## Which of the films that contain arsenic has the wanted ionisation energy

The aim is to find, among 9 films that contain arsenic, one with an ionisation energy of 5.0 eV (tolerance 0.1 eV). Each candidate is calculated in turn with PBE in VASP 6.6.1.

Earlier calculations give the following band gaps for the candidates:

```
candidate,crystal structure,film,band gap (eV)
CaZn2As2(10-11),P-3m1,6.4 Å,0.9
AlBAs2(110),C2/m,3.5 Å,0.3
Al4BiSbAs2(11-20),R3m,4.3 Å,1.6
AlIn2As3(11-20),P3m1,4.3 Å,1.7
AlGa5As6(010),Cm,12.2 Å,1.0
In4AsP2N(11-20),R3m,10.2 Å,0.4
Ga2In3As2P3(010),Cm,4.1 Å,1.8
Ga2AsP(11-20),–,"8 Å, As at the surface",1.6
BaCd2As2(10-11),P-3m1,7.1 Å,0.7
```

The choice is guided by earlier results for films that contain arsenic, where a larger band gap mostly came with a higher ionisation energy. The first run, for AlIn2As3(11-20), gives 5.3 eV. That is above target. Next is Al4BiSbAs2(11-20), with a smaller band gap of 1.6 eV. Result: 5.2 eV. Above target, so the next candidate has a smaller band gap: AlGa5As6(010) at 1.0 eV. It gives 5.0 eV. That is close enough to 5.0 eV to be within the tolerance, so this crystal is the one sought.